For Ta3SeI7 (P6_3mc), we seek the pressure that yields a mean nearest-neighbour distance of 2.722 Å to within 0.003 Å, by means of PBE+D3(BJ) calculations in GPAW. Runs are available exclusively at 0, 2, 4 and 8 GPa, and no intermediate settings were examined.

The search begins at 0 GPa, where the value is 2.740 Å. The present value is too high. Because pressure usually brings the atoms closer together, the appropriate next setting is 4 GPa, and this yields 2.708 Å.

From a linear estimate through the last two points, the target should lie at roughly 2.3 GPa. At 2 GPa, the closest available setting, we obtain 2.722 Å. The result agrees with 2.722 Å to within the tolerance, so the search ends here, after three runs in total.